# Searching crystals that contain cerium for a given formation energy

The question here is which of 8 crystals that contain cerium reaches a formation energy of -0.63 eV/atom, within 0.07 eV/atom. Candidates are calculated one after the other with SevenNet-l3i5, using SevenNet.

The following table shows the mean atomic mass of all candidates, known in advance.

```
candidate,structure,mean atomic mass (u)
CeCu2SiGe,I4mm,74
KCeRu2O6,P4/mmm,48
LaCeTa2Se2,P4mm,133
Ce2AuO4,I4/mmm,77
LaCeTa2Te2,P4mm,149
LaCeTa2S2,P4mm,118
CeNO4,I4_1/amd,36
Ce2TiO6,P-3m1,47
```

Earlier results for crystals that contain cerium show that those with a higher mean atomic mass mostly have a higher formation energy. This guides the choice of candidates. Ce2AuO4 is calculated first, with a result of -2.38 eV/atom. The last result is too low, so a crystal with a higher mean atomic mass is next: LaCeTa2Te2, whose mean atomic mass is 149 u. It gives -0.41 eV/atom. Drawing a straight line through the last two points gives a mean atomic mass of roughly 141 u for the target, and the nearest remaining candidate, LaCeTa2Se2 (133 u), yields -0.64 eV/atom. The search stops here, since this crystal is the one that was looked for.